### Search for a specified density of states near the Fermi level among crystals that contain tantalum

Among 15 crystals that contain tantalum, a crystal with a density of states near the Fermi level of 1.56 states/eV per atom within 0.03 states/eV per atom is sought. The density of states near the Fermi level is obtained for one candidate after another from r2SCAN calculations in VASP 6.6.1.

The table below lists the mean nearest-neighbour distance of each candidate, as known from earlier calculations.

<table>
<tr><th>candidate</th><th>mean nearest-neighbour distance (Å)</th></tr>
<tr><td>Zr2TaNbN4 (Pmm2)</td><td>2.2250</td></tr>
<tr><td>TiTaMoC3 (P3m1)</td><td>2.1872</td></tr>
<tr><td>HfTaZnPt (P4mm)</td><td>2.8066</td></tr>
<tr><td>Ta2Al3 (I4/mmm)</td><td>2.8218</td></tr>
<tr><td>TaNbCN (R3m)</td><td>2.1888</td></tr>
<tr><td>TaCuRhRu (P4mm)</td><td>2.6269</td></tr>
<tr><td>TaNiSi (half-Heusler)</td><td>2.4383</td></tr>
<tr><td>TaAlCo2 (P4/mmm)</td><td>2.5031</td></tr>
<tr><td>HfTiTa2Si4 (R3m)</td><td>2.5695</td></tr>
<tr><td>TaW2Si3Ge3 (I4mm)</td><td>2.6491</td></tr>
<tr><td>ZrTa2C3 (Immm)</td><td>2.2469</td></tr>
<tr><td>ZrTa (P-3m1)</td><td>3.0035</td></tr>
<tr><td>HfTaNb2C4 (R3m)</td><td>2.2453</td></tr>
<tr><td>TaVPC (P-6m2)</td><td>2.2183</td></tr>
<tr><td>TiTaCu2Ag (I4mm)</td><td>2.6917</td></tr>
</table>

The selection relies on a trend seen in earlier results for crystals that contain tantalum: those with a larger mean nearest-neighbour distance mostly have a higher density of states near the Fermi level.

The first candidate is HfTaNb2C4, whose density of states near the Fermi level comes out as 0.29 states/eV per atom.

The result lies below the target, so ZrTa is taken next because of its larger mean nearest-neighbour distance of 3.0035 Å. It gives 1.56 states/eV per atom.

The crystal sought has thus been found after two runs.